Which of 11 crystals of space group P3m1 that contain sulfur has a volume per atom of 21.11 Å³, within 0.40 Å³? To find out, we run PBEsol calculations in GPAW, one candidate per run.

Already known for each candidate is its mean atomic mass, shown below.

```
candidate	mean atomic mass (u)
CaHfS3	62.9
Be2HgTe2S	84.3
MgHg2Te2S	118.8
Zn2Hg2SeS3	88.4
CdPbSeS	107.7
ZnCd7S8	69.3
AuSbS2	95.7
Zn2SeS	60.4
Zn3Hg3Se5S	102.1
CdCu3S4	53.9
Hg4Te2SeS	146.1
```

So for crystals of space group P3m1 that contain sulfur, earlier results say the mean atomic mass and the volume per atom mostly rise together. A higher mean atomic mass tends to mean a larger volume per atom, and we pick on that basis.

1. Starting with Hg4Te2SeS, we get a volume per atom of 30.84 Å³.
2. The value is too high. A crystal with a lower mean atomic mass is taken next, Be2HgTe2S (84.3 u), and gives 23.03 Å³.
3. A linear estimate from the last two results suggests a mean atomic mass of roughly 69.1 u. The nearest remaining candidate is ZnCd7S8, with 69.3 u, and it gives 23.93 Å³.
4. Here the rule of thumb fails, since ZnCd7S8 ends up further from the target, so something besides the mean atomic mass plays a part. Since the value is too high, we look for a lower mean atomic mass. CdCu3S4 has 53.9 u. It gives 18.63 Å³.
5. If the change between the last two results were linear, the target would sit at a mean atomic mass of about 61.1 u. Among those left, Zn2SeS is closest at 60.4 u. It gives 20.77 Å³.

Here we have it: this crystal is the one we wanted.